One candidate at a time, PBE+U calculations in VASP 6.6.1 give the maximum atomic spin moment of 14 crystals that contain ruthenium, with the aim of reaching 3.0 μB within 0.2 μB. For each candidate, the volume per atom is already known from earlier calculations and is given below.

| candidate | volume per atom (Å³) |
|---|---|
| Eu10Au3Ru (P6_3/mmc) | 33.19 |
| LiGd2RuO6 (P2_1/c) | 11.85 |
| Ba3CrRu2O9 (P6_3/mmc) | 13.51 |
| Eu2RuSi3 (P6/mmm) | 22.21 |
| Ca4V3RuO12 (I4/mmm) | 11.51 |
| Ba2GdRuO6 (C2/m) | 15.16 |
| Gd6GaRu2 (Immm) | 26.23 |
| Ca4MnRuO8 (P4/mmm) | 12.46 |
| CrRuO4 (Pc) | 10.56 |
| Gd2Ag3Ru (P6_3/mmc) | 20.85 |
| Sr3NiRu2O9 (Cmcm) | 12.73 |
| Ba3Mn2RuO9 (Cm) | 14.13 |
| Gd5Ga2Ru3 (I2_13) | 22.87 |
| GdRu2SiC (Cmcm) | 15.35 |

For crystals that contain ruthenium, earlier results indicate that the volume per atom and the maximum atomic spin moment tend to rise together: a larger volume per atom mostly means a larger maximum atomic spin moment. The choice of candidates follows this.

The search starts with GdRu2SiC, which gives a maximum atomic spin moment of 6.9 μB. With the value too high, a candidate with a smaller volume per atom follows. CrRuO4, whose volume per atom is 10.56 Å³, gives 2.9 μB. This is the crystal sought, since its result meets the target of 3.0 μB.